## Search over thickness of a film with (110) faces for a given mean nearest-neighbour distance of BaS (rock salt)

The question is which thickness of a film with (110) faces brings the mean nearest-neighbour distance of BaS (rock salt) to 3.069 Å, with a tolerance of 0.008 Å. It is answered with LDA calculations in VASP. Results can be obtained for 4.4, 8.9, 13.3 and 17.8 Å, and for no setting in between or beyond.

The first run, at 4.4 Å, gives 2.914 Å. Starting from an extreme setting gave a value that is too low. That leaves settings on one side only, and the next run, with 13.3 Å, gives 3.041 Å. The change was in the right direction but too small. A run further on, at 17.8 Å, gives 3.068 Å. The result lies close enough to the target of 3.069 Å, so no further run is needed.